Finding the strain along [110] under uniaxial stress that gives SiC (zinc blende) a chosen minimum direct gap

The question is at which strain along [110] under uniaxial stress the minimum direct gap of SiC (zinc blende) reaches 4.38 eV. A tolerance of 0.01 eV is allowed. Calculations with PBEsol in FLEUR MaX-R8.1 answer it. The search is limited to the settings -2.4, -1.6, -0.8 and 0 %.

A run at 0 % comes first. It returns 4.46 eV. An extreme setting was tried first. The value there is too high. Only one direction is left open. Setting −1.6 % is run next. It yields 4.30 eV. The linear estimate from the last two runs is about −0.80 %. We run the nearest setting, −0.8 %. The result is 4.38 eV. This is close enough. The search is complete after three runs.